This search looks for an effective hole mass of 1.529 mₑ, within 0.040 mₑ, among 8 crystals of 5 elements. Each candidate is calculated in turn, using RPBE in SIESTA. Earlier calculations provide the band gap for all candidates, as listed here.

```
candidate,structure,band gap (eV)
ZnCd3Sn2Se5S,P3m1,0.56
Cd3Pb3Te3SeS2,Cm,0.40
ZnBe3TeSe2S,Cm,1.86
LiScZrHfO6,I-4,2.99
Cd3Pb3Te3Se2S,Cm,0.35
Sr3ZrHfTiO9,Amm2,2.49
BaSrHfTiO6,F-43m,2.37
LiZrHfBiO6,I-4,2.03
```

Among crystals of 5 elements, a larger band gap mostly goes with a larger effective hole mass. Earlier results show this, and the search uses it.

1. We start with Cd3Pb3Te3SeS2. It gives 0.481 mₑ.
2. Below the target, so we move to a larger band gap. Sr3ZrHfTiO9 has 2.49 eV and gives 1.500 mₑ.

This crystal is the match. The search took two runs.